Finding the share of Hg replaced by Cd that gives HgTe (zinc blende) a chosen density

Using VASP 6.6.1 with PBE, we search for the share of Hg replaced by Cd giving HgTe (zinc blende) a density of 6.982 g/cm³, within 0.090 g/cm³. The available settings are 0, 25, 50, 75 and 100 %, and runs are limited to these.

Starting at 0 %, the calculation yields 7.391 g/cm³. Because the first run already sat at one end of the range and came out too high, the search can only move to one side. With 25 %, the result is 6.920 g/cm³.

This lies within the tolerance of the target, so the search ends after two runs. Exactly 6.982 g/cm³ should lie near 21.7 %, by interpolation between the runs.